For ZrSi2 (Cmcm), which pressure brings the shortest interatomic distance to 2.395 Å, within 0.003 Å? We calculate it with PBE, using the unnamed code. The settings we can actually compute are -2, -1, 0, 0.9, 2.1, 4.5, 9, 15, 22.5 and 30 GPa, and no others.

The first run, at 0.9 GPa, gives 2.417 Å. So far the result is too high. The physics helps here: pressure usually brings the atoms closer together. Following that, we run 2.1 GPa and obtain 2.413 Å. Fit a straight line to the last two results and the target lands at roughly 7.50 GPa. At 9 GPa, the nearest setting, we get 2.396 Å. The result matches 2.395 Å within the tolerance, which ends the search after three runs.